The runs below search 11 films that contain silicon for one with a minimum direct gap of 2.464 eV, within 0.200 eV. Candidates are taken in turn, and each is calculated with r2SCAN in VASP.

The table below shows the mean nearest-neighbour distance of every candidate, as known from earlier calculations.

<table>
<tr><th>candidate</th><th>crystal structure</th><th>film</th><th>mean nearest-neighbour distance (Å)</th></tr>
<tr><td>SnSiO4(010)</td><td>P2_12_12</td><td>9.8 Å</td><td>1.7588</td></tr>
<tr><td>HfSiSe(100)</td><td>P4/nmm</td><td>7.2 Å</td><td>2.5989</td></tr>
<tr><td>CdSiSbN(11-20)</td><td>P3m1</td><td>7.8 Å</td><td>2.0200</td></tr>
<tr><td>SiO2(100)</td><td>I4_1/amd</td><td>5.3 Å</td><td>1.6794</td></tr>
<tr><td>SiGeO4(001)</td><td>P2/c</td><td>9.3 Å</td><td>1.7106</td></tr>
<tr><td>MgSiO3(0001)</td><td>R-3</td><td>4.6 Å</td><td>1.8022</td></tr>
<tr><td>Si3C(11-20)</td><td>P3m1</td><td>6.7 Å</td><td>1.9661</td></tr>
<tr><td>ZnSiAsP(010)</td><td>Cc</td><td>3.9 Å</td><td>2.2482</td></tr>
<tr><td>Si2N2O(110)</td><td>Cmc2_1</td><td>18.9 Å</td><td>1.6550</td></tr>
<tr><td>Si3Br(111)</td><td>–</td><td>9 Å, H-capped, Br at the surface</td><td>2.2892</td></tr>
<tr><td>HfSiC2(11-20)</td><td>P3m1</td><td>10.1 Å</td><td>1.9080</td></tr>
</table>

In earlier results for films that contain silicon, a smaller minimum direct gap mostly appears together with a larger mean nearest-neighbour distance, and the search used this relation to decide which candidates to calculate.

1. Calculating Si2N2O(110) first yields a minimum direct gap of 4.511 eV.
2. That result is too high, so the next candidate is a crystal with a larger mean nearest-neighbour distance: CdSiSbN(11-20), whose mean nearest-neighbour distance is 2.0200 Å. It gives 1.304 eV.
3. A straight line through the last two results puts the target at a mean nearest-neighbour distance of about 1.8880 Å. Of the candidates left, HfSiC2(11-20) comes closest, with 1.9080 Å, and gives 1.548 eV.
4. The value falls short, so SnSiO4(010) is calculated next, as its mean nearest-neighbour distance of 1.7588 Å is smaller. This gives 2.567 eV.

This crystal is therefore the one the search was looking for, found after four runs.